# Finding the biaxial strain in the (001) plane that gives Li2PdH4 (I4/mmm) a chosen mean nearest-neighbour distance

At what biaxial strain in the (001) plane does the mean nearest-neighbour distance of Li2PdH4 (I4/mmm) come to 1.802 Å, within 0.001 Å? I answered this with r2SCAN calculations in GPAW. The calculations were limited to the settings -3, -1.5, 0, +1.5 and +3 %. Any answer therefore refers to one of these values rather than to a point in between.

I started at 0 %, which gives 1.798 Å.

It is known that stretching a crystal usually moves its atoms apart. As the result up to this point was too low, this pointed towards +1.5 %, which gave 1.805 Å.

Although 1.802 Å falls between the results for the adjacent settings 0 % and +1.5 %, neither result is within the tolerance, so no suitable setting was found. The best available is +1.5 %, which gives 1.805 Å. A linear estimate between the two places the target at about +0.9 %.